Searching crystals that contain aluminium for a target bulk modulus

We look among 13 crystals that contain aluminium for one with a bulk modulus of 157 GPa, to within 7 GPa. Each candidate is calculated separately with MACE-MPA-0 in MACE. From earlier calculations, the volume per atom of each candidate is already known:

```
candidate            volume per atom (Å³)
Ti2AlCuO6 (R3)                      10.12
AlGaInAs3 (Imm2)                    25.47
AlCuAg (I4mm)                       14.72
AlInSiGeO7 (P1)                     11.49
Sc3AlN4 (Pm-3m)                     10.88
TaAlN2 (P3m1)                       11.80
Al4P3N (Amm2)                       17.79
Al4AsP3O16 (I-4)                    16.59
YSc2Al2GaN6 (C2)                    10.86
Zr3Al3NiCu2 (P-62m)                 16.43
NbAlMo (P3m1)                       16.30
ZrAlFe4 (Pmma)                      13.57
Al4GaSb5 (R3m)                      29.89
```

We rely on a trend seen earlier for crystals that contain aluminium: where the volume per atom is larger, the bulk modulus is mostly lower. This helps decide which candidate comes next.

We start with AlCuAg. It gives 98 GPa. That is below the target, so the next candidate should have a smaller volume per atom: Ti2AlCuO6, whose volume per atom is 10.12 Å³. It gives 189 GPa. According to a straight line through the two most recent results, the target corresponds to a volume per atom of about 11.74 Å³. The candidate closest to this value is TaAlN2, with 11.80 Å³, and it produces 225 GPa. TaAlN2 went the wrong way, contrary to the rule of thumb. Clearly the volume per atom does not decide everything here, and we carry on. Since the value is too high, the next choice is ZrAlFe4, whose volume per atom of 13.57 Å³ is larger. It yields 155 GPa. That meets the requirement, and this crystal is the one the search was after. The search took four runs.